# Adjustment of share of Pt replaced by Zr toward a set lattice parameter a for PtSi (Pnma)

At which share of Pt replaced by Zr does the lattice parameter a of PtSi (Pnma) come to 5.619 Å, within 0.004 Å? This was answered with r2SCAN+SOC calculations in the unnamed plane-wave code. Runs were possible only at 0, 6.25, 12.5 and 25 %.

The first run, at 25 %, gave 5.695 Å.

An initial value above the target, obtained at the limit of the range, left settings on only one side to try. Next was 6.25 %: 5.619 Å.

This was within the tolerance, and the search for 5.619 Å ended after two runs.